At which biaxial strain in the (0001) plane does the volume per atom of EuGe2 (P6/mmm) reach 21.9 Å³, to within 0.1 Å³? Calculations with LDA in VASP can answer that. Here the choice is restricted: a run can be set up at 0, +1, +2 and +3 %, but nowhere else.

The first run, at 0 %, gives 21.3 Å³. It is well established that stretching a crystal usually gives it more volume. Given that the current value is too low, +2 % is the natural next choice, and it yields 21.9 Å³. Close enough: the search is complete.